The question here: at what number of layers does the minimum direct gap of SnSeS (P3m1) reach 1.6 eV, within 0.1 eV? We answer it with SCAN calculations in VASP. The crystal structures had been relaxed beforehand, using PBE+D3(BJ). In this set of calculations, runs are possible at 1, 2, 3 and 4 layers and nowhere in between.

Our first calculation is at 2 layers, and it gives 1.4 eV. The value is too low, and one run alone does not show the direction, so we add a run at 1 layer. Result: 1.6 eV. That meets the target, so we stop after two runs.